This search covers 10 crystals of space group Fm-3m that contain oxygen. The target is a density of 8.40 g/cm³, within 0.10 g/cm³. optB88-vdW calculations in SIESTA are run for one candidate at a time.

For every candidate, the mean atomic mass is known in advance. It is listed below.

```
candidate,mean atomic mass (u)
TiSnPb2O6,67.70
Sr2NbGaO6,43.39
KLaTa2O6,63.59
NbAlPb2O6,63.03
BaSrHf2O6,67.79
BaSrTi2O6,41.67
Ba2TiMoO6,51.45
BaSrZr2O6,50.34
Sr2NbInO6,47.90
Ba2ZrSnO6,58.06
```

The choice of candidates follows a trend seen in earlier results for crystals of space group Fm-3m that contain oxygen. In these, a higher mean atomic mass usually comes with a higher density.

First, Ba2TiMoO6 is calculated. The result is 6.48 g/cm³.

The result falls short of the target. So we choose TiSnPb2O6, whose mean atomic mass is higher at 67.70 u. Its result is 8.40 g/cm³.

The tolerance is met by this crystal. The search took two runs in total.